### Phonon-limited electron mobility at 300 K in the strained plane of GaAs (zinc blende) as a function of biaxial strain in the (001) plane

The question addressed is at which biaxial strain in the (001) plane the phonon-limited electron mobility at 300 K in the strained plane of GaAs (zinc blende) comes to 9590 cm²/(V s), within 70 cm²/(V s). It is answered with PBEsol calculations in Quantum ESPRESSO. For the mobility, the bands were fitted to HSE06 in VASP, and the electron–phonon couplings come from a GGA in Quantum ESPRESSO. No settings other than -1.2, 0, +1.2 and +2.4 % can be used for runs.

The first run, at 0 %, gives 9098 cm²/(V s). The value falls short of the target. Since the direction is not known from a single run, a second run is made at -1.2 %, giving 8772 cm²/(V s). The direction of the last step was incorrect. A run on the opposite side, at +1.2 %, gives 9632 cm²/(V s). The tolerance is met, and the search is concluded after three runs.